Find the biaxial strain in the plane normal to [001] at which Pd (fcc) has a pressure of −2.6 GPa, within 0.3 GPa. The runs use PBE in the unnamed code. We may compute the crystal at -3.05, +0.8, +0.9 and +4.48 % and at no other setting.

A first run at +0.8 % yields −0.6 GPa.

With the value too high and given that stretching a crystal lowers the pressure in it, the search moves to +4.48 %. Result: −2.4 GPa. This lies within the tolerance, so the search ends after two runs.